# Tuning the volume per atom of ThNi2Ge2 (I4/mmm) by biaxial strain in the (001) plane

I wanted to find the biaxial strain in the (001) plane at which ThNi2Ge2 (I4/mmm) had a volume per atom of 17.158 Å³, to within 0.020 Å³, and ran SevenNet-l3i5 calculations in SevenNet to find it. Only the settings -0.75, 0, +0.75 and +1.5 % were available for runs, so I could not check anything in between.

Starting at +1.5 %, I got 17.213 Å³. With the result too high, I used the fact that stretching a crystal usually gives it more volume to pick the side of the next step. 0 % gave 17.020 Å³. A straight line through the last two runs reached the target at about +1.07 %. The nearest available setting was +0.75 %, which gave 17.113 Å³. The target of 17.158 Å³ could not be reached with the available settings. It sat between the results for the adjacent settings +0.75 % and +1.5 %, neither of which was within the tolerance. +0.75 % was the closer one, at 17.113 Å³, and linear interpolation suggested about +1.09 %.